Calculations with VASP at the PBE level are applied to 15 crystals that contain iron, one at a time, to find a crystal whose net spin moment per atom is 2.020 μB within 0.070 μB. The structures had been optimised beforehand with PBEsol, a different method from that of the present calculations.

Previous calculations have established the density of states near the Fermi level for each candidate, and the table that follows gathers these results.

\begin{tabular}{lrr}
\hline
candidate & structure & DOS within 0.2 eV of the Fermi level (states/eV per atom) \\
\hline
Fe5Ni & Cmmm & 1.032 \\
Fe2Ni2O & Cmmm & 0.676 \\
Fe3Ge & Cu3Au type & 0.707 \\
Ca2NbFeO6 & P4/mmm & 0.293 \\
FeNi & P4/mmm & 0.614 \\
MnFe3Ni2Pt2 & Pmmm & 1.004 \\
MnFe4Pt5 & P2/m & 0.731 \\
MnIn2FeCu4 & R-3m & 0.589 \\
MnFe4Co3 & P4/mmm & 0.893 \\
Fe2CoPt2Ir3 & Pmm2 & 1.034 \\
TaFePb2O6 & P4/mmm & 0.306 \\
TaFeGe2O6 & P4/mmm & 0.434 \\
Mn2FePt & F-43m & 1.121 \\
FeSbTe2S2 & P-6m2 & 0.637 \\
MnFe3B4 & Pm & 0.601 \\
\hline
\end{tabular}

The choice of candidates was guided by earlier results for crystals that contain iron, in which a higher density of states near the Fermi level is mostly accompanied by a larger net spin moment per atom. The first candidate is Fe3Ge, whose net spin moment per atom comes out as 1.575 μB. As the result falls short of the target, the search turns to a crystal with a higher density of states near the Fermi level, namely MnFe4Co3 (0.893 states/eV per atom), and obtains 2.067 μB. This crystal is therefore the one that was sought, and the search ended there.